The question is at which pressure the band gap of SnS2 (CdI2 type) reaches 0.44 eV, within 0.03 eV. I answer it with LDA calculations in SIESTA. The protocol allows runs at 0, 1.5, 3, 4.5 and 6 GPa and at no other settings.

My first calculation is at 4.5 GPa, with a result of 0.36 eV. The value is below the target, and one run does not show the direction. A second run at 1.5 GPa gives 0.57 eV. I estimate the target at about 3.4 GPa with a straight line through the previous two runs. Running at 3 GPa, the nearest setting, I obtain 0.46 eV. The result lies within the tolerance. I end the search after three runs.